The target is a minimum direct gap of 6.06 eV, within 0.20 eV. The candidates are 13 crystals of space group R32. Each run uses LDA in GPAW 26.7.0 on one candidate. The structures used here come from an earlier relaxation with PBEsol.

The mean atomic mass is known for all candidates. The table lists it.

```
candidate,mean atomic mass (u)
ZnSiO3,28.29
CsBe2BO3F2,27.53
BaHfAl2O6,46.58
BaTiAl2O6,33.52
CdSnO3,55.82
BaZrAl2O6,37.85
KLiTa2O6,50.39
ScAlO3,23.99
KBe2BO3F2,17.10
BaAl2SnO6,40.60
Lu2YAlO6,56.18
KLiNb2O6,32.78
AlBiO3,56.79
```

Within crystals of space group R32, the minimum direct gap is mostly smaller where the mean atomic mass is higher. This rule from earlier results directs the search.

1. The first candidate is BaZrAl2O6. Its minimum direct gap comes out as 3.07 eV.
2. The value is below the target. The next candidate should have a lower mean atomic mass. ScAlO3 has 23.99 u, and it gives 4.42 eV.
3. The target is higher than this. A lower mean atomic mass is needed. KBe2BO3F2, with 17.10 u, yields 5.97 eV.

The target of 6.06 eV is reached within the tolerance. This crystal is the answer, found after three runs.